Screening films that contain cadmium by ionisation energy

The search covers 8 films that contain cadmium. The goal is an ionisation energy of 5.2 eV, within 0.1 eV. Each candidate is calculated in turn with PBE in VASP.

Earlier calculations give the mean nearest-neighbour distance for each candidate. They are listed below.

\begin{tabular}{lrrr}
\hline
candidate & crystal structure & film & mean nearest-neighbour distance (Å) \\
\hline
CdS(110) & zinc blende & 8.4 Å & 2.51 \\
CdHg4Te5(100) & I-4m2 & 9.4 Å & 2.81 \\
CdSiAs2(110) & I-42d & 4.2 Å & 2.39 \\
CdPbSeS(10-10) & P6\_3mc & 3.6 Å & 2.63 \\
Cd4HgS5(11-20) & R3m & 8.4 Å & 2.51 \\
Cd5SeS4(11-20) & R3m & 8.5 Å & 2.52 \\
MnCdSe2(11-20) & R3m & 8.6 Å & 2.53 \\
MnCdTe2(11-20) & P-3m1 & 4.2 Å & 2.88 \\
\hline
\end{tabular}

The candidates are films that contain cadmium. In earlier results for such crystals, a larger mean nearest-neighbour distance mostly went with a lower ionisation energy. This rule guides the search.

The search starts with Cd4HgS5(11-20). The result is 5.9 eV.

That is too high. The next candidate has a larger mean nearest-neighbour distance. It is CdHg4Te5(100), at 2.81 Å, and it gives 5.0 eV.

This is below the target. A candidate with a smaller mean nearest-neighbour distance is needed, and CdPbSeS(10-10) (2.63 Å) is chosen. It gives 5.1 eV.

This is the crystal that was sought. The search ends.